# Picking a crystal by its band gap from crystals of space group I-4 that contain oxygen

To find which of 11 crystals of space group I-4 that contain oxygen has a band gap of 4.706 eV, within 0.100 eV, we run HSE06 calculations in VASP on one candidate at a time.

The mean atomic mass of every candidate is already known:

| candidate | mean atomic mass (u) |
|---|---|
| ZnAgSbO4 | 51.29 |
| SiPbO4 | 49.88 |
| Lu2VBiO8 | 61.49 |
| TiSiO4 | 23.32 |
| TiGeO4 | 30.75 |
| SnSiO4 | 35.13 |
| GeSnO4 | 42.56 |
| ZnAgPO4 | 38.32 |
| Zn4SiGeO8 | 35.02 |
| ZnAgAsO4 | 44.60 |
| GeCO4 | 24.77 |

Earlier results show a rule for crystals of space group I-4 that contain oxygen: if the mean atomic mass is higher, the band gap is mostly smaller. The choice follows this rule.

1. We start with GeCO4. Its band gap comes out as 6.925 eV.
2. That is too high, so the next crystal should have a higher mean atomic mass: GeSnO4, with 42.56 u. It gives 4.712 eV.

That matches 4.706 eV closely enough, and we have found our crystal.